The volume per atom was to come to 28.399 Å³, within 0.800 Å³, for one of 13 crystals that contain lanthanum. The candidates were calculated singly with PET-OMAD-S in UPET. The candidates, with their mean atomic mass as already known:

\begin{tabular}{lr}
\hline
candidate & mean atomic mass (u) \\
\hline
NaLaZn2Ag2 (Cm) & 84.7 \\
BaLaCd4 (F-43m) & 121.0 \\
KLaS2 (R-3m) & 60.5 \\
La2YSe3 (Immm) & 100.6 \\
CsLaSe2 (R-3m) & 107.4 \\
LaPt2 (cubic Laves) & 176.4 \\
LaSc2BiO6 (P3m1) & 53.4 \\
LaNiSi (I4\_1md) & 75.2 \\
KLaHf2O6 (Amm2) & 63.1 \\
LaRu2Si2 (I4/mmm) & 79.4 \\
La2Sn2O7 (Fd-3m) & 57.0 \\
K3La2YTe6 (C2/m) & 104.1 \\
La4SbP3 (Pm-3m) & 96.3 \\
\hline
\end{tabular}

Earlier results for crystals that contain lanthanum showed that those with a higher mean atomic mass mostly had a larger volume per atom. This guided the choice of candidates.

The first candidate was CsLaSe2, with a volume per atom of 35.003 Å³. Being too high, the result pointed to a lower mean atomic mass. LaRu2Si2 (79.4 u) was calculated next and gave 17.380 Å³. A linear estimate from the last two results pointed to a mean atomic mass of about 96.9 u. The nearest remaining candidate was La4SbP3 (96.3 u), which gave 28.786 Å³. This was the crystal that was sought, and the search stopped after three runs.